At which biaxial strain in the (001) plane does the Fermi velocity of Co2CuAg (P2/m) come to 2.91 ×10⁵ m/s, within 0.01 ×10⁵ m/s? Calculations with PBEsol in VASP answer this. At present, the runs are limited to 0, +0.75, +1.5 and +2.25 %.

The search opens with a run at 0 %, which gives 2.95 ×10⁵ m/s. A first run at the edge of the range gave a value that was too high. Because settings remain on one side only, +0.75 % is tried next. It gives 2.91 ×10⁵ m/s. That result is close enough to 2.91 ×10⁵ m/s, and the search stops after two runs.